Pressure and the density of ZnAlGaSe4 (I-4)

The pressure is varied until the calculated density of ZnAlGaSe4 (I-4) comes within 0.010 g/cm³ of 5.026 g/cm³. All runs use PBEsol in the unnamed code. Calculations can be carried out only at the following settings: 0, 0.5, 1 and 2 GPa.

The first run, at 0 GPa, gives 4.815 g/cm³. At this stage the result was too low. It is known that pressure raises the density. Accordingly, the search moved to 0.5 GPa, where the calculated value was 4.871 g/cm³. A straight line through the last two runs reaches the target at about 1.88 GPa. The nearest available setting, 2 GPa, gives 5.024 g/cm³. As this is within the tolerance of the target value, no further runs were made. The search required three runs.

The runs described above are listed in the following table in the order in which they were carried out.

| pressure (GPa) | density (g/cm³) |
|---|---|
| 0 | 4.815 |
| 0.5 | 4.871 |
| 2 | 5.024 |